Using PBEsol in SIESTA, we look for the pressure that brings the density of Ta2Co3Mo3 (Amm2) to 12.458 g/cm³, within 0.020 g/cm³. Now, runs can be done at 0, 3, 6 and 9 GPa, but not at any other setting.

First we try 0 GPa. That gives 12.180 g/cm³.

What we have so far is too low. Physics helps here: pressure raises the density. Following that, the next setting is 6 GPa, and it gives 12.467 g/cm³. That is within the tolerance of the target, so the search stops here.